This section searches 12 crystals of space group R-3 for a mean nearest-neighbour distance of 2.155 Å, within 0.020 Å. Each candidate is calculated in turn with PBE+D3(BJ) in VASP.

The mean atomic mass is known for all candidates. The table lists it.

\begin{tabular}{lr}
\hline
candidate & mean atomic mass (u) \\
\hline
AsHSe3 & 62.57 \\
TiPS3 & 35.00 \\
VCl3 & 39.32 \\
AsHO3 & 24.79 \\
Zr2HfSe6 & 92.75 \\
BiI3 & 147.42 \\
HfSn2S6 & 67.59 \\
ScCl3 & 37.83 \\
Pt2SnSe6 & 109.19 \\
TiBr3 & 71.89 \\
TiPTe3 & 92.33 \\
SrSbSe3 & 89.26 \\
\hline
\end{tabular}

For crystals of space group R-3, earlier results link mean atomic mass and mean nearest-neighbour distance. A higher value of one mostly comes with a higher value of the other. The choice of candidates follows this.

ScCl3 is calculated first. It gives 2.491 Å. This result is too high. A crystal with a lower mean atomic mass is therefore next. This is AsHO3, with a mean atomic mass of 24.79 u. It gives 1.611 Å. A linear estimate gives about 32.85 u for the mean atomic mass. Among the remaining crystals, TiPS3 at 35.00 u is nearest. It gives 2.144 Å. The result for TiPS3 is 2.144 Å. This meets the target.